Searching crystals that contain phosphorus for a wanted estimated Vickers hardness

Using PBEsol in CP2K, we calculate the estimated Vickers hardness of 12 crystals that contain phosphorus, one at a time, until we find one at 5.9 GPa within 0.7 GPa. From earlier calculations, we already know the mean nearest-neighbour distance of each candidate. The table below lists these values.

```
candidate         mean nearest-neighbour distance (Å)
Al4PN3 (P-43m)                                  2.002
GaB2PN2 (I-4m2)                                 1.778
GaBAsP (R3m)                                    2.100
GaIn2AsP2 (P3m1)                                2.484
B4PN3 (P-43m)                                   1.666
In2AsP (P-4m2)                                  2.593
AlIn2AsP2 (P3m1)                                2.487
In4Sb3P (P-43m)                                 2.701
GaAlP2 (R3m)                                    2.371
Al4As3P (P-43m)                                 2.428
Al2AsP (R3m)                                    2.408
GaP (Pa-3)                                      2.327
```

When choosing among crystals that contain phosphorus, it helps that a larger mean nearest-neighbour distance has mostly gone with a lower estimated Vickers hardness in earlier results for such crystals. We let this guide the search.

The first candidate is AlIn2AsP2, and its estimated Vickers hardness comes out at 4.9 GPa.

Too low. The next candidate should have a smaller mean nearest-neighbour distance, so we pick GaIn2AsP2, with 2.484 Å, and get 4.9 GPa.

The value lies below the target, so we turn to Al4As3P, whose mean nearest-neighbour distance of 2.428 Å is smaller. It comes out at 6.0 GPa.

This is the crystal that meets the target, found after three runs.